Finding the share of Ti replaced by Zr that gives Ti2PTe2 (single layer) the film height I want

To find the share of Ti replaced by Zr at which Ti2PTe2 (single layer) has a film height of 6.272 Å (within 0.020 Å), I ran a series of PBEsol calculations with GPAW. The choice is restricted to 0, 25, 50, 75 and 100 %, since those are the only settings at which runs can be made.

At 100 %, the first result is 6.642 Å. The first run used the setting at the very end of the range, and its result was too high, so the search continued with the settings on the only side left, beginning with 50 %. It gave 6.558 Å.

The last step went the right way but not far enough, so the next run is further on at 25 %, giving 6.419 Å. The direction was right, but the step was too small. Going further, to 0 %, yields 6.279 Å. This is close enough to the target of 6.272 Å, and the search ends after four runs.